We used the unnamed code with HSE06 to work out which share of Mg replaced by Ca gave MgHgO2 (R-3m) a Young's modulus of 64.1 GPa, allowing 1.0 GPa either way. Only the settings 0, 33.3, 66.7 and 100 % are admissible for the calculations.

We started at 33.3 % and got 74.8 GPa. That was too high, and from one run we could not tell which way to move, so we ran a second one at 100 %. It gave 56.0 GPa. Going by a straight line through the two latest results, the target sat at roughly 71 %. The closest setting on offer was 66.7 %, which came out at 64.0 GPa. This result was close enough to the target of 64.1 GPa, and the search ended after three runs.